### Crystals of space group P4/nmm: search for a given elastic constant C12

Goal: find among 15 crystals of space group P4/nmm a crystal whose elastic constant C12 is 201.1 GPa, within 6.0 GPa. Each candidate was calculated separately with PBEsol in the unnamed plane-wave code.

The table below lists the mean nearest-neighbour distance of each candidate, taken from earlier calculations.

| candidate | mean nearest-neighbour distance (Å) |
|---|---|
| MnZnGe | 2.491 |
| WSiAs | 2.555 |
| TiTaCu | 2.669 |
| TiS | 2.438 |
| TaNb | 2.833 |
| TiCuW | 2.618 |
| PaSb2 | 3.081 |
| TaCrN | 2.072 |
| ThSbSe | 2.995 |
| NbWC | 2.094 |
| NaZnP | 2.638 |
| HfTaC2 | 2.217 |
| BaSrHfSnO6 | 2.218 |
| HfTiN2 | 2.097 |
| Cr4AlGa | 2.435 |

Earlier results for crystals of space group P4/nmm showed that those with a larger mean nearest-neighbour distance mostly have a lower elastic constant C12. This guided the choice of candidates. The search began with HfTiN2. Its elastic constant C12 was 231.1 GPa. Too high. The next candidate, BaSrHfSnO6, had a larger mean nearest-neighbour distance of 2.218 Å and came out at 113.1 GPa. Since the result was too low, we chose HfTaC2, with a smaller mean nearest-neighbour distance (2.217 Å). Its result was 203.7 GPa. That matched the target of 201.1 GPa, and no further crystals were checked.